Which of 11 crystals of space group C2/m has a minimum direct gap of 4.060 eV, within 0.100 eV? The minimum direct gap is calculated with r2SCAN in GPAW 26.7.0, one candidate at a time.

The table gives the known mean atomic mass for every candidate.

```
candidate   mean atomic mass (u)
Cd2Sn3O8                   54.53
La2YCu3O6                  54.45
Ge6TeSe5                   79.85
ZrTiSn2S8                  52.75
V2CdO6                     34.48
ZrHfTi2O8                  41.12
YSc2In3N6                  50.61
MgZnSiO4                   25.97
Zn3SiGe2N6                 37.79
Na2TaO3                    45.82
KHgS                       90.58
```

Among crystals of space group C2/m, a higher mean atomic mass has mostly gone with a smaller minimum direct gap in earlier results. The choice of candidates follows this.

KHgS is calculated first and gives a minimum direct gap of 1.425 eV. The result falls short of the target. The next candidate should have a lower mean atomic mass, and Na2TaO3, at 45.82 u, is chosen. It yields 1.214 eV. The value for Na2TaO3 went against the rule of thumb, away from the target. This shows that the mean atomic mass does not account for everything. The search carries on. Since the value is too low, the search moves to a lower mean atomic mass. MgZnSiO4, with 25.97 u, gives 4.110 eV. The search is complete. This crystal is the one that was looked for.